Using PBE in Quantum ESPRESSO 7.5, runs at several settings of biaxial strain in the (001) plane are made until the strain normal to the plane of CsFeS2 (Immm) lies within 0.2 % of -2.3 %. Results can be obtained for -3, -1.5, +1.5 and +3 %, and for no other settings.

Starting at -3 %, the result is 2.5 %. Here the value is too high. It is known that a crystal that is stretched in a plane usually gets thinner across it, so -1.5 % is chosen next. The run gives 1.2 %.

Drawing a straight line through the last two results puts the target at about +2.5 %, so +3 % is run next and gives -2.2 %. The search therefore ends here, after three runs, with a result close enough to -2.3 %.